# Selecting a crystal with a target density from crystals that contain tellurium

To identify a crystal with a density of 8.2 g/cm³ (tolerance 0.1 g/cm³) among 12 crystals that contain tellurium, PBE+D4 calculations were run in the unnamed code for one candidate at a time. The search was guided by the known mean atomic mass of each candidate, given in the table below.

| candidate | structure | mean atomic mass (u) |
|---|---|---|
| InTe | rock salt | 121.2 |
| TiTe2 | CdI2 type | 101.0 |
| BeTe | zinc blende | 68.3 |
| NbTe | WC type | 110.3 |
| BiTe | rock salt | 168.3 |
| YTe | WC type | 108.3 |
| TaTe | CsCl type | 154.3 |
| CdTe | zinc blende | 120.0 |
| PbTe | CsCl type | 167.4 |
| HgTe | zinc blende | 164.1 |
| MoTe2 | P6_3/mmc | 117.0 |
| SnTe | rock salt | 123.2 |

Earlier results for crystals that contain tellurium showed that those with a higher mean atomic mass mostly had a higher density. This guided the choice of candidates.

Starting with CdTe, we obtained 5.8 g/cm³. The value was below the target. A crystal with a higher mean atomic mass, TaTe at 154.3 u, was calculated next and yielded 13.1 g/cm³. From the last two results, a straight line indicated a mean atomic mass of about 131.3 u. Of the crystals not yet calculated, SnTe (123.2 u) was closest and gave 6.5 g/cm³. No further candidate was calculated. Taken together, the results and the search rule indicated mean atomic mass between 123.2 u and 154.3 u for the wanted crystal, yet no untried candidate had a value there. Of all the results, that of SnTe came closest, with 6.5 g/cm³.